### A crystal with a chosen volume per atom among crystals of the NiAs type

The question was which of 8 crystals of the NiAs type comes to a volume per atom of 20.471 Å³, within 0.600 Å³. I calculated the volume per atom one candidate at a time with MS2 in VASP 6.6.1. Below is a table of the candidates with their mean atomic mass, known in advance.

| candidate | mean atomic mass (u) |
|---|---|
| TiAs | 61 |
| NbC | 52 |
| PdBi | 158 |
| BiSb | 165 |
| ZrN | 53 |
| MgTe | 76 |
| InP | 73 |
| NbP | 62 |

In earlier results for crystals of the NiAs type, the ones with a higher mean atomic mass mostly have a larger volume per atom too, so I picked candidates with that in mind.

1. My first choice was NbC, and its volume per atom turned out to be 11.327 Å³.
2. Since the result was below the target, I moved to MgTe, with a higher mean atomic mass of 76 u, and got 25.879 Å³.
3. A straight line through the last two results puts the target at a mean atomic mass of about 67 u. Of the crystals left, NbP comes nearest, at 62 u, and it gave 16.237 Å³.
4. The last two results, joined by a straight line, point to a mean atomic mass of about 68 u. Among the remaining crystals InP is closest, with 73 u, and it gave 20.742 Å³.

That matches 20.471 Å³, so this crystal is the one the search was after.